## Searching over the biaxial strain in the (0001) plane for a wanted density of Pd4Se3S5 (R3)

At which biaxial strain in the (0001) plane does the density of Pd4Se3S5 (R3) reach 6.079 g/cm³? We allow a tolerance of 0.010 g/cm³ and find the answer with r2SCAN calculations in VASP. We cannot choose any setting we like here. The only ones we can run are -1.6, -0.8, 0, +0.8 and +1.6 %.

As a starting point we choose 0 %, and the calculation gives 6.173 g/cm³.

The value so far is too high. We know that stretching a crystal usually lowers its density, so the next setting should lie on the side this points to. We try +1.6 %, which gives 6.079 g/cm³.

Because this is within the tolerance, the search is finished after two runs.